Our target is a formation energy of -0.657 eV/atom for WMoS4 (single layer), within 0.008 eV/atom, and the setting to vary is the share of S replaced by Se. Each run is a MACE-MPA-0 calculation in MACE 0.3.16. The calculations can only be run at a fixed set of settings, however: 0, 25, 50, 75 and 100 %.

A first calculation at 0 % comes out at -0.859 eV/atom. The search began at an extreme setting, and the result came out too low. That leaves settings on one side only. Trying 50 % next gives -0.734 eV/atom. If the last two results are joined by a straight line, the target lies at about 81 %. The nearest setting available, 75 %, gives -0.684 eV/atom. On a straight line through the last two points, the target falls at about 89 %. The closest setting we can use is 100 %, and it yields -0.642 eV/atom. No available setting hits the target. The neighbouring settings 75 % and 100 % bracket -0.657 eV/atom, yet both miss it by more than the tolerance allows. The nearest result comes from 100 %, with -0.642 eV/atom. Interpolating linearly between them puts the target at roughly 91 %.

Here, for completeness, are all the calculations in the order they were done.

| share replaced (%) | formation energy (eV/atom) |
|---|---|
| 0 | -0.859 |
| 50 | -0.734 |
| 75 | -0.684 |
| 100 | -0.642 |